Calculations with PBE in ABINIT 10.8.3 were used to find at which strain along [100] under uniaxial stress the transverse strain of SiGeO4 (P2_1/c) came to 0.12 %, within 0.03 %. Calculations could be carried out only at -1, -0.5, +0.5 and +1 %.

The search began at −1 %, where the calculation gave 0.26 %. The value so far was too high. Since a crystal that is stretched in one direction usually shrinks across it, the next run used +0.5 %, which gave −0.13 %. The straight line through the two most recent results crossed the target near −0.46 %. At −0.5 %, the nearest available setting, the result was 0.13 %. This lay within the tolerance, and no further settings were tried.